We want to find, among 8 crystals that contain sulfur, one with a formation energy of -0.547 eV/atom, give or take 0.030 eV/atom. I calculate the formation energy with LDA in CP2K for one candidate after the other. From earlier calculations, the volume per atom of each candidate is already known. Here they are:

| candidate | structure | volume per atom (Å³) |
|---|---|---|
| Mg7HgSe2S6 | Cm | 23.5 |
| GeSnSb4Te2S6 | Cm | 24.5 |
| Co2NiS4 | spinel | 13.5 |
| TiSn3Te4S4 | R3m | 26.6 |
| SiSeS | Ima2 | 24.6 |
| Sb4SeS | P3m1 | 26.2 |
| Mo4Se3S5 | Pm | 18.0 |
| Al2Ag2SeS3 | C2 | 20.9 |

Earlier results for crystals that contain sulfur show that those with a larger volume per atom mostly have a higher formation energy, so I used that to guide the choice. The first candidate was Mg7HgSe2S6, with a formation energy of -1.224 eV/atom. Since the result is below the target, I moved to a larger volume per atom and took Sb4SeS (26.2 Å³), which gave -0.111 eV/atom. Drawing a straight line through the last two results, the target should lie near a volume per atom of 25.1 Å³. The closest remaining candidate is SiSeS (24.6 Å³), which gave -0.543 eV/atom. Since that is close enough to -0.547 eV/atom, this crystal is the one the search was meant to find, and the search ends after three runs.